### Exercise: setting the density of AlInO3 (R3) by changing the biaxial strain in the (0001) plane

In this exercise, we look for the biaxial strain in the (0001) plane at which AlInO3 (R3) has a density of 5.885 g/cm³, to within 0.009 g/cm³. The calculations use LDA in SIESTA. In this exercise, calculations are limited to 0, +0.75, +1.5 and +2.25 %.

We start at 0 % and get 5.950 g/cm³. At this point the result is too high, and stretching a crystal usually lowers its density. The search therefore continues with +1.5 %, which yields 5.829 g/cm³. A linear estimate based on the last two runs points to about +0.81 %. We take the nearest available setting, +0.75 %, which gives 5.889 g/cm³. We are within the tolerance now, so the search stops here after three runs.